Among 8 crystals of space group Pm, a crystal with an electronic permittivity of 4.4, within 0.1, is sought. The candidates are calculated individually with r2SCAN in the unnamed plane-wave code. Prior to these calculations, all structures were relaxed using PBEsol.

The table below lists the band gap of each candidate, taken from previous calculations.

| candidate | band gap (eV) |
|---|---|
| Li4Cd2GeSnS8 | 2.6 |
| Sc4GaInN6 | 1.5 |
| Si2Ge3SnN8 | 2.7 |
| Ca4BrClF6 | 5.7 |
| MgScGaSnN4 | 1.7 |
| ZrSi3Ge2N8 | 2.9 |
| Zr3Si3N8 | 2.3 |
| Si3Ge3N8 | 3.8 |

For crystals of space group Pm, previous results indicate that the electronic permittivity is mostly lower where the band gap is larger. The choice of candidates is guided accordingly.

The first candidate is ZrSi3Ge2N8, with an electronic permittivity of 4.8. Since the value exceeds the target, the next candidate has a larger band gap. This is Si3Ge3N8 (3.8 eV), which yields 4.4. This is the crystal that was sought, and the search ends here.